This section determines the strain along [111] under uniaxial stress that brings the volume per atom of GaCo (CsCl type) to 11.68 Å³ within 0.01 Å³. The calculations use PBEsol in SIESTA 5.4.2. Our calculations admit no settings other than -1.6, -0.8, 0, +0.8 and +1.6 %.

The first run, at -1.6 %, gives 11.52 Å³.

The value so far is too low. Since stretching a crystal usually gives it more volume, the next run moves to 0 %, which gives 11.63 Å³.

A linear estimate from the last two runs places the target near +0.73 %. We run at +0.8 %, the closest available setting, and obtain 11.68 Å³.

This meets the target 11.68 Å³ within the tolerance and ends the search after three runs.